Control of mean nearest-neighbour distance in Sc5In2N7 (Immm) by strain along [100] under uniaxial stress

The aim is to find the strain along [100] under uniaxial stress that brings the mean nearest-neighbour distance of Sc5In2N7 (Immm) to 2.214 Å with a tolerance of 0.001 Å. Calculations are carried out at the PBEsol level in VASP. The search is restricted to the discrete settings -2.4, -1.6, -0.8 and 0 %.

The search begins at 0 %, where the value is 2.230 Å. The present value is too high. Because stretching a crystal usually moves its atoms apart, the appropriate next setting is -0.8 %, and this yields 2.225 Å. A linear estimate from the two latest runs gives approximately -2.56 %. Running at the nearest available setting, -2.4 %, yields 2.215 Å. As this matches 2.214 Å within the tolerance, the procedure is complete after three runs.